Among 14 crystals of space group Pm, we look for one with a minimum direct gap of 0.993 eV, to within 0.050 eV. Candidates are calculated one after another with rev-vdW-DF2 in VASP. From earlier calculations, the candidates have the following mean nearest-neighbour distances:

```json
[
  {"candidate": "Sc2BiSbTe6", "mean nearest-neighbour distance (Å)": 2.941},
  {"candidate": "Mo4Te3Se5", "mean nearest-neighbour distance (Å)": 2.588},
  {"candidate": "Sn4TeSe3", "mean nearest-neighbour distance (Å)": 2.811},
  {"candidate": "Mo4TeSe4S3", "mean nearest-neighbour distance (Å)": 2.481},
  {"candidate": "W4Te3Se5", "mean nearest-neighbour distance (Å)": 2.593},
  {"candidate": "WSiAs2O8", "mean nearest-neighbour distance (Å)": 1.740},
  {"candidate": "WMo3Se4S4", "mean nearest-neighbour distance (Å)": 2.454},
  {"candidate": "Ge2Bi3SbTe8", "mean nearest-neighbour distance (Å)": 3.022},
  {"candidate": "WMo3Te5S3", "mean nearest-neighbour distance (Å)": 2.542},
  {"candidate": "Mo4TeSe3S4", "mean nearest-neighbour distance (Å)": 2.469},
  {"candidate": "W2Mo2Te7S", "mean nearest-neighbour distance (Å)": 2.652},
  {"candidate": "HfSeS", "mean nearest-neighbour distance (Å)": 2.584},
  {"candidate": "Ge3SnO4", "mean nearest-neighbour distance (Å)": 1.960},
  {"candidate": "Pb8TeSe5S2", "mean nearest-neighbour distance (Å)": 3.030}
]
```

Earlier results hold a useful trend for crystals of space group Pm. Their minimum direct gaps mostly fall as their mean nearest-neighbour distances rise, so a larger mean nearest-neighbour distance points to a smaller minimum direct gap, and this guides the choice. We start with W2Mo2Te7S and obtain 0.776 eV. Below the target: the next choice is Mo4TeSe4S3, with a smaller mean nearest-neighbour distance of 2.481 Å, giving 1.144 eV. Joining the last two results by a straight line gives a mean nearest-neighbour distance of about 2.551 Å. Among those left, WMo3Te5S3, at 2.542 Å, is nearest. Its result is 0.966 eV. This is the crystal sought. It was found after three runs.